Our goal here is a band gap of 1.10 eV for LiZnP (half-Heusler), within 0.01 eV. We vary the strain along [001] under uniaxial stress and calculate each setting with PBEsol in GPAW. We can only run calculations at -1.5, -1, -0.5 and 0 %, so those are the settings we have to work with.

Our first try is at 0 %, and it comes out at 1.15 eV. Starting at an end of the range, we get a value that is too high. That leaves one direction to search in. −1 % comes next and gives 1.04 eV. The linear estimate from the last two runs puts the target at about −0.45 %. So we go to −0.5 %, the nearest setting we have, which gives 1.10 eV. We are within the tolerance now, so we can stop. In total it takes three runs.